We determine the biaxial strain in the (001) plane for which the density of Ta2NbN3 (Cm) comes to 12.25 g/cm³, within 0.03 g/cm³, by a sequence of calculations with SevenNet-0 in SevenNet. At settings other than -2, -1, 0, +1 and +2 %, no runs could be done.

The search begins at 0 %, where the result is 12.50 g/cm³.

It is known that stretching a crystal usually lowers its density. With the current value too high, the search therefore moves to +2 %, where the result is 12.23 g/cm³.

This result is close enough to the target of 12.25 g/cm³, so the search stops here, after two runs in total.